The task is to find, among 11 crystals that contain gallium, a crystal whose band gap is 0.77 eV within 0.10 eV. The calculations use LDA (VWN) in FLEUR. They are done one candidate at a time. These calculations use structures that were relaxed with PBEsol. The candidates and their known mean atomic mass:

| candidate | structure | mean atomic mass (u) |
|---|---|---|
| Al2GaIn3N6 | Cm | 46 |
| YScGaInN4 | P2/m | 47 |
| Al2GaAs3 | P3m1 | 58 |
| GaAl3N4 | P-43m | 26 |
| LuScGaAu | F-43m | 122 |
| Al3GaIn2P6 | P31m | 47 |
| Al2GaP3 | I-4m2 | 36 |
| ScZnGaO4 | R3m | 35 |
| GaCo3Ge2 | P6/mmm | 65 |
| ZnGa2O4 | spinel | 38 |
| GaIn2Sb2As | P3m1 | 103 |

Earlier results on crystals that contain gallium help here. Where the mean atomic mass is higher, the band gap is mostly smaller. The next candidate is chosen on this basis. First candidate: YScGaInN4, with a band gap of 0.19 eV. The result is too low. ScZnGaO4 has a lower mean atomic mass, namely 35 u. It comes out at 2.38 eV. The linear estimate from the last two results is a mean atomic mass of about 44 u. Among the remaining candidates, Al2GaIn3N6 is nearest, with 46 u. The result is 0.81 eV. That crystal meets the target of 0.77 eV. The search ends after three runs.